The task: among 11 films that contain gallium, find a crystal with an ionisation energy of 5.986 eV, within 0.040 eV. VASP with LAK calculates one candidate after another. A relaxation with PBE precedes these calculations and supplies the structures.

For each candidate, the band gap is already known from earlier calculations:

```
candidate,crystal structure,film,band gap (eV)
GaIn4Sb3As2(11-20),R3m,9.0 Å,0.98
AlGaInP3(010),Cm,8.0 Å,1.97
GaN(110),zinc blende,4.8 Å,1.52
Ga3B2N5(110),–,"8 Å, B at the surface",1.49
Al3Ga3Bi2SbAs3(010),Cm,19.2 Å,0.61
GaAlP2(11-20),R3m,9.7 Å,1.68
Al2GaAs2P(010),Imm2,6.0 Å,0.96
AlGaIn2As4(010),Cm,4.2 Å,2.08
Ga2SbAs(11-20),P3m1,10.6 Å,1.08
Al2GaSb3(11-20),P3m1,8.8 Å,1.08
Ga3SbAs2(11-20),P3m1,8.4 Å,1.24
```

To choose among the candidates, the search uses what earlier results show for films that contain gallium, namely that a larger band gap mostly comes with a higher ionisation energy.

A first calculation for GaIn4Sb3As2(11-20) yields 4.901 eV. Since the value is too low, we choose GaAlP2(11-20), with a larger band gap of 1.68 eV. The calculation gives 5.961 eV. This value meets the target of 5.986 eV, so the search has found its crystal.